At which strain along the line at right angles to a shortest lattice vector under uniaxial stress does the minimum direct gap of GaIn3Se4 (single layer) come to 1.364 eV, within 0.020 eV? Calculations with PBE in VASP are used to answer this. Results can be obtained for 0, +1.2, +2.4 and +4.8 %, and for no setting in between or beyond.

The initial run is at 0 %. It gives 1.508 eV. The first run used the setting at one end of the range. Its value was too high. Only settings on one side are left, so +1.2 % is next. It gives 1.435 eV. The linear estimate from the last two runs is about +2.4 %. The closest setting that can be run is +2.4 %, and it gives 1.357 eV. This meets the target within the tolerance. The search ends after three runs.